### Determination of the biaxial strain in the (0001) plane that yields a prescribed Fermi velocity in HfNbCN (R3m)

The biaxial strain in the (0001) plane at which the Fermi velocity of HfNbCN (R3m) reaches 6.487 ×10⁵ m/s, within 0.010 ×10⁵ m/s, is sought here by calculations with PBE in CP2K. The crystal structures had previously been relaxed with PBEsol. The settings considered here are restricted to 0, +1.5, +3 and +4.5 %.

The search is begun at 0 %, where 6.779 ×10⁵ m/s is found. Since the result at the outermost setting already exceeded the target, only settings on one side were left. The calculation was then repeated with +1.5 %, which gave 6.637 ×10⁵ m/s. A straight line through the last two runs reaches the target at about +3.1 %. The nearest available setting, +3 %, gives 6.529 ×10⁵ m/s. Since the target was approached but not reached, the setting is moved further, to +4.5 %, resulting in 6.493 ×10⁵ m/s. This lies within the tolerance, and the search was concluded after four runs.